At which biaxial strain in the (001) plane does the Fermi velocity of YPt3 (Cu3Au type) come to 3.77 ×10⁵ m/s, within 0.01 ×10⁵ m/s? Calculations with PBE, run in CP2K, are used to settle this. Calculations are limited to a fixed set of settings, namely -1, 0, +1 and +2 %.

At -1 %, the starting point, the result is 3.88 ×10⁵ m/s. With the starting setting at the edge of what is available and its result above the target, the search can only proceed in one direction. It moves to +1 %, where the calculation returns 3.82 ×10⁵ m/s. Drawing a straight line through the two most recent results puts the target near +2.7 %, so the next run uses the closest available setting, +2 %, and obtains 3.78 ×10⁵ m/s. Since the result falls inside the tolerance, the search is complete after three runs.